**Which strain along [1-100] under uniaxial stress gives ZnCdTeSe (P3m1) the wanted minimum direct gap**

At which strain along [1-100] under uniaxial stress does ZnCdTeSe (P3m1) have a minimum direct gap of 0.556 eV, within 0.008 eV? The calculations below, done with PBE in GPAW 26.7.0, answer this. Runs are possible only at -4.5, -3, -1.5 and 0 %.

Run one, at 0 %: 0.653 eV. With the first run at the limit of the range giving a value that was too high, every remaining setting lies on one side of it. Next in line was -1.5 %, which gave 0.606 eV.

The last two runs give a linear estimate of about -3.1 %. The next run is at -3 %, the nearest setting, and gives 0.555 eV. That is within the tolerance of the target, so the search ends here.